Tuning the in-plane stress of CoNiSi4 (R-3m) by biaxial strain in the (10-10) plane

At what biaxial strain in the (10-10) plane does CoNiSi4 (R-3m) have an in-plane stress of 1.4 GPa, to within 0.3 GPa? I find out with calculations in VASP, using PBEsol. I can only run calculations at the following settings: -1, -0.5, +0.5 and +1 %.

The run at -0.5 % comes first and gives -1.6 GPa.

The value so far is too low. Since more stretching needs more tensile stress, I move to +1 %, which gives 3.0 GPa.

A straight line through the last two runs reaches the target at about +0.48 %. The nearest setting available is +0.5 %, which gives 1.6 GPa.

The result falls inside the tolerance, and I stop the search at this point.

For reference, here are all the runs described so far, in the order they were made.

| strain (%) | in-plane stress (GPa) |
|---|---|
| -0.5 | -1.6 |
| 1 | 3.0 |
| 0.5 | 1.6 |